Problem: which of the 8 crystals that contain indium has a band gap of 1.41 eV, to within 0.04 eV? The band gap is calculated with evGW0@r2SCAN in VASP 6.6.1, one candidate at a time. The crystal structures had previously been relaxed with HSE06+D3.

The mean atomic mass, already known for each candidate, is listed below.

```
candidate    structure  mean atomic mass (u)
In2TeSe          P-3m1                109.05
InSe               R3m                 96.90
In2TeSe          P-6m2                109.05
Ga7InTe3Se5       P3m1                 86.28
InSe             P-6m2                 96.90
InSiTe3          P-31m                105.14
NbInF8            Amm2                 35.97
AlIn2Se3            P1                 82.26
```

Among crystals that contain indium, a higher mean atomic mass has mostly gone with a smaller band gap in earlier results, and we use this to choose.

First, NbInF8: 8.09 eV.

The result is too high, so a crystal with a higher mean atomic mass comes next: InSe (R3m), with a mean atomic mass of 96.90 u. It gives 1.43 eV.

Result: InSe (R3m) gives 1.43 eV, which meets the target. Two runs were needed in all.